We search 16 crystals that contain selenium for a mean nearest-neighbour distance of 2.609 Å, within 0.010 Å. Candidates are calculated one by one with PBE+D3(BJ) in GPAW. As a guide, here is the known mean atomic mass of every candidate.

| candidate | structure | mean atomic mass (u) |
|---|---|---|
| Al2Ga6Te3Se3S2 | Pm | 72.26 |
| ZrHf2Te2Se4 | C2/m | 113.25 |
| ZrWSeS3 | P3m1 | 75.04 |
| MoSeS | P6_3mc | 68.99 |
| Sb8Se3S | P3m1 | 103.59 |
| Ta3MoSeS7 | P3m1 | 78.52 |
| ZrTaSe4 | P2/m | 98.01 |
| GeSeS | P-3m1 | 61.22 |
| Mg3H4Se5 | P-3m1 | 39.32 |
| Hf3WSe8 | Pmm2 | 112.59 |
| Fe2TeSe | P4/nmm | 79.57 |
| ReWSe3S | P3m1 | 106.50 |
| NbPtSe2S2 | P2/m | 85.01 |
| WMo3Se5S3 | P3m1 | 80.23 |
| GaIn2Se3 | Cm | 89.38 |
| TaPtSe4 | C2/c | 115.32 |

Earlier results for crystals that contain selenium link the two properties: a higher mean atomic mass usually means a larger mean nearest-neighbour distance. We use this to choose.

We start with ZrWSeS3, which gives 2.505 Å.

This lies below the target. We move to a higher mean atomic mass and pick NbPtSe2S2 (85.01 u). It gives 2.475 Å.

The result for NbPtSe2S2 went the wrong way. The mean atomic mass does not fully control the result. The search continues. Since the value is too low, the next candidate has a higher mean atomic mass. That is Sb8Se3S, with 103.59 u. Its result is 2.866 Å.

With a straight line through the last two results, we expect the target near a mean atomic mass of 91.38 u. We take GaIn2Se3 (89.38 u) and get 2.561 Å.

A linear estimate from the last two points gives a mean atomic mass of about 91.62 u. Of those left, ZrTaSe4 comes nearest, with 98.01 u. It gives 2.615 Å.

So this crystal is the one. The search took five runs.